Pressure as a control parameter for the refractive index of Ga2S3 (Imm2)

Calculations with LDA in VASP 6.6.1 are used to locate the pressure at which Ga2S3 (Imm2) has a refractive index of 2.618, within 0.007. Calculations are available only at 0, 2, 4 and 6 GPa.

At 4 GPa, the starting point, the value is 2.659. The value exceeds the target, but one run alone does not reveal the direction to go. A second run at 6 GPa gives 2.698.

A straight line through the last two runs reaches the target at about 1.9 GPa. The nearest available setting is 2 GPa, which gives 2.614. The result is close enough to 2.618 to lie within the tolerance, so the search stops here.